# A search among crystals of space group P-6 that contain germanium for a given formation energy

Among 9 crystals of space group P-6 that contain germanium, a crystal is sought whose formation energy lies within 0.030 eV/atom of -0.708 eV/atom. The formation energy is obtained candidate by candidate from r2SCAN calculations in the unnamed plane-wave code.

The volume per atom of each candidate is known from earlier calculations and is listed below.

| candidate | volume per atom (Å³) |
|---|---|
| Ge3Sn3P5N3 | 20.431 |
| Pt6SiGe2 | 15.202 |
| Ge3Sn3N8 | 14.296 |
| Ge3Sn3P8 | 26.429 |
| Ti3Co3SiGe2 | 13.220 |
| Fe6SiGeB | 11.040 |
| Si3Ge3N8 | 11.313 |
| Ta3Co3SiGe2 | 13.642 |
| Ti3Ni3SiGe2 | 13.469 |

Earlier results for crystals of space group P-6 that contain germanium show that those with a larger volume per atom mostly have a higher formation energy, and this guides the choice of candidates.

1. The search started from Ti3Co3SiGe2, for which the calculated formation energy is -0.612 eV/atom.
2. The result lies above the target. Accordingly, Si3Ge3N8 was selected, whose volume per atom of 11.313 Å³ is smaller. Its calculation yielded -0.713 eV/atom.

This identifies the crystal sought, and no further candidates need to be examined.